### Search over biaxial strain in the (100) plane for a target density of Zr2TiPb3O9 (Amm2)

The biaxial strain in the (100) plane is sought at which the density of Zr2TiPb3O9 (Amm2) comes to 8.358 g/cm³, to within 0.020 g/cm³. Runs use r2SCAN with the unnamed plane-wave code. Calculations are available only at -4.5, -3, -1.5 and 0 %.

The search begins at 0 % with a result of 7.901 g/cm³. So far the value is too low. It is known that stretching a crystal usually lowers its density. Accordingly -1.5 % is tried next and yields 8.046 g/cm³.

By linear estimate from the last two runs, the target lies near -4.7 %. The run at -4.5 %, the closest setting available, gives 8.354 g/cm³. This value is close enough to 8.358 g/cm³, so no further runs are needed. Total: three runs.